Question: at which pressure does the mean nearest-neighbour distance of Ru (hcp) come to 2.686 Å, within 0.001 Å? I answer it with GFN1-xTB calculations in tblite 0.8.0. I have no settings other than 0, 2, 4 and 8 GPa to work with.

The first run, at 4 GPa, gives 2.672 Å. I need to correct a value that is too low. Given that pressure usually brings the atoms closer together, the setting to try is 2 GPa. It yields 2.679 Å.

From a straight line through the last two runs: about 0.0 GPa. Next run at 0 GPa, the closest I can use. Result: 2.687 Å. That is within the tolerance, so I stop here.

The table lists every run so far, in the order of execution.

| pressure (GPa) | mean nearest-neighbour distance (Å) |
|---|---|
| 4 | 2.672 |
| 2 | 2.679 |
| 0 | 2.687 |